Finding a wanted density of states near the Fermi level among crystals of the NiAs type

The task is to identify, from 10 crystals of the NiAs type, a crystal whose density of states near the Fermi level equals 0.472 states/eV per atom within 0.010 states/eV per atom. I proceed candidate by candidate, calculating the density of states near the Fermi level with PBE in CP2K 2026.2. The geometries come from an earlier relaxation with LDA.

The candidates and their known mean atomic masses are as follows.

```
candidate  mean atomic mass (u)
NbN                        53.5
AuSn                      157.8
CrSb                       86.9
NbP                        61.9
GeSn                       95.7
CrP                        41.5
HfP                       104.7
VP                         41.0
TiP                        39.4
TiS                        40.0
```

For crystals of the NiAs type, previous results indicate that the density of states near the Fermi level is mostly lower when the mean atomic mass is higher. This tells me which candidate to take next.

I began with CrSb, for which the density of states near the Fermi level comes out as 0.522 states/eV per atom. As the value is too high, I went on to GeSn, whose mean atomic mass of 95.7 u is higher. The calculation gives 0.501 states/eV per atom. From the last two results, a linear estimate gives a mean atomic mass of about 107.9 u for the target. The candidate left with the closest mean atomic mass is HfP (104.7 u), and it gives 0.473 states/eV per atom. With 0.473 states/eV per atom, HfP lies within the tolerance of the target, and the search ends after three runs.